**Picking a crystal by band gap from crystals of space group Cm that contain oxygen**

Among 12 crystals of space group Cm that contain oxygen, I want the one whose band gap comes to 4.5 eV within 0.2 eV. The band gap is calculated with HSE06@PBE in GPAW, candidate by candidate. The structures were relaxed beforehand with PBE, not with the method used here.

For all candidates the mean atomic mass is known beforehand, as listed here:

```
candidate	mean atomic mass (u)
Mg6Al3GaO12	22.20
SrZrO3	45.37
Lu2AlGaO6	54.26
HfSiN2O	50.12
GaInO3	46.51
Bi2Sb2PClO4	79.19
Al3BiO6	38.59
ZnAlGa3CdO8	38.71
GeSn5O6	63.51
CdSn5O6	66.83
Al2SiSnO7	28.43
Zn5CdO6	44.61
```

My choice follows earlier results for crystals of space group Cm that contain oxygen, in which a higher mean atomic mass mostly came with a smaller band gap.

Run 1 is Al3BiO6, giving 2.6 eV. Since the value is too low, I pick Mg6Al3GaO12, whose mean atomic mass is lower at 22.20 u. Result: 4.9 eV. Taking the last two results as a straight line, the target lies at a mean atomic mass near 25.05 u, so I calculate Al2SiSnO7 (28.43 u) next: 4.6 eV. It matches 4.5 eV within the tolerance, so this is the crystal I wanted.